At which share of Rh replaced by Ni does the density of Rh3Te4 (C2/m) reach 8.58 g/cm³, within 0.03 g/cm³? We answer this with a series of PBEsol calculations in SIESTA. Runs were possible at 0, 33.3, 66.7 and 100 % and at no other settings, which limits the question to these points.

Starting at 0 %, the calculation returns 8.82 g/cm³. With the first run at a limit of the range and its value too high, the search could move in one direction only. It turned next to 66.7 %, and the result was 8.35 g/cm³. Drawing a straight line through the last two results places the target near 34 %. The run at 33.3 %, the nearest possible setting, gives 8.57 g/cm³. That is close enough to the target of 8.58 g/cm³, and the search is complete after three runs.